# Search among films that contain vanadium for a target ionisation energy

I looked among 13 films that contain vanadium for an ionisation energy of 5.38 eV, within 0.20 eV. The ionisation energy was calculated for one candidate after another, with PBEsol in the unnamed plane-wave code.

I start from the mean nearest-neighbour distances obtained in earlier calculations, which the table below gives for each candidate.

```
candidate,crystal structure,film,mean nearest-neighbour distance (Å)
Ca2VN3(001),C2/c,17.2 Å,1.97
VTlO3(010),Pbcm,11.0 Å,1.88
Li10V3Al5Co2O20(100),–,"10 Å, Co at the surface",1.85
V2O5(100),Pmmn,3.5 Å,1.67
ScVO4(001),I4_1/a,10.6 Å,1.78
V2Mn2O7(110),C2/m,10.0 Å,1.78
Mg2V2O7(110),C2/m,15.1 Å,1.77
VSbO4(100),I-4m2,3.9 Å,1.80
CsVBr3(11-20),P6_3/mmc,7.5 Å,2.77
HfVO4(100),P2_1,4.8 Å,1.89
NbVO5(010),Cm,9.2 Å,1.74
VTl2CS(11-20),P-6m2,3.5 Å,2.28
Na3VO4(100),I-42m,10.0 Å,1.90
```

I relied on a trend seen in earlier results for films that contain vanadium: where the mean nearest-neighbour distance is larger, the ionisation energy mostly falls.

A first run for CsVBr3(11-20) gives 3.01 eV. That is too low, so I turned next to a crystal with a smaller mean nearest-neighbour distance: Ca2VN3(001), whose mean nearest-neighbour distance is 1.97 Å. It gives 4.54 eV. The result lies below the target, so the next candidate was VSbO4(100), with a smaller mean nearest-neighbour distance of 1.80 Å. Its result is 6.81 eV. The linear estimate from the last two results is a mean nearest-neighbour distance of about 1.91 Å. Among the remaining crystals, Na3VO4(100) with 1.90 Å is nearest, and its result is 5.33 eV. So this is the crystal that the search was meant to find, reached after four runs.